Calculations with PBEsol, run in GPAW, are used to find the share of I replaced by Br that brings the formation energy of CsRbSnI6 (F-43m) to -1.353 eV/atom, allowing 0.010 eV/atom either way. Any answer has to come from a short list, since runs are available at 0, 33.3, 66.7, 83.3 and 100 % and nowhere in between.

The opening run is made at 100 % and returns -1.403 eV/atom. The search began at an extreme setting, and the result came out too low. That leaves settings on one side only. Trying 66.7 % next gives -1.301 eV/atom. A straight line through the last two runs reaches the target at about 84 %. The nearest available setting is 83.3 %, which gives -1.350 eV/atom. That is within the tolerance, so the search stops here.